We look for the strain along [0001] under uniaxial stress at which the uniaxial stress of MgCdSeS (R3m) reaches -0.8 GPa, within 0.2 GPa, using PBEsol in VASP. We can run at -2.4, -1.2, +1.2 and +2.4 % only.

At +2.4 %, the first result is 1.6 GPa. It is known that more stretching needs more tensile stress. As the current value is too high, the search moves to -1.2 % and obtains -0.7 GPa. The target of -0.8 GPa is thus met within the tolerance after two runs.